**Selecting from crystals that contain magnesium by band gap**

Which of 9 crystals that contain magnesium has a band gap of 4.09 eV, within 0.10 eV? We answer this one candidate at a time. Each calculation uses rSCAN in VASP 6.6.1. The crystal structures were relaxed beforehand with LDA.

The following table shows the mean atomic mass for each candidate. These values are known in advance.

```
candidate,structure,mean atomic mass (u)
Sr2MgWO6,I4/m,47.94
MgZnO2,Cmmm,30.42
Mg2ZnO3,P-3m1,27.00
MgZn3CdS5,R3m,49.32
MgZn3HgS5,R3m,58.13
Li6MgCl8,Fm-3m,23.30
MgZnO2,P-4m2,30.42
MgZn3PbS5,R3m,58.79
Mg2SiGeN4,Pc,25.67
```

Earlier results for crystals that contain magnesium show a pattern. Those with a higher mean atomic mass mostly have a smaller band gap. This guides the choice.

First candidate: MgZn3PbS5, with a band gap of 0.98 eV. The value is too low. We choose MgZnO2 (Cmmm), whose mean atomic mass is lower, at 30.42 u. It returns 2.62 eV. The result lies below the target. So we move to a lower mean atomic mass. Li6MgCl8, with 23.30 u, gives 7.22 eV. Draw a straight line through the last two points. It meets the target near a mean atomic mass of 28.14 u. Mg2ZnO3 is closest, at 27.00 u, and yields 4.10 eV. This matches the target of 4.09 eV. The crystal sought is found after four runs.